Which of the sheets that contain molybdenum has the wanted ionisation energy

Target: an ionisation energy of 5.1 eV, within 0.2 eV. Candidates: 8 sheets that contain molybdenum. Each is calculated in turn with PBE0@PBE, using GPAW 26.7.0. All calculations use structures relaxed earlier with rev-vdW-DF2.

Each candidate's band gap, as found in earlier calculations, is given in the table.

```
candidate,form,band gap (eV)
WMoS4,2 layers,2.530
CdMoTeO6,2 layers,5.210
MoO3,single layer,3.928
MoTeSe,2 layers,1.805
MoS2,single layer,3.094
WMoTe2Se2,single layer,2.397
MoTe2,4 layers,1.790
WMoTe4,single layer,2.257
```

Guide: among sheets that contain molybdenum, earlier results link a larger band gap with a higher ionisation energy in most cases. For WMoS4, the first candidate, the ionisation energy is 6.0 eV. Too high, so next a crystal with a smaller band gap: MoTeSe, at 1.805 eV. It gives 4.7 eV. By a straight line through the last two points, the target lies near a band gap of 2.028 eV. WMoTe4, with 2.257 eV, comes closest and gives 5.3 eV. With this result the target 5.1 eV is met, and this crystal is the answer.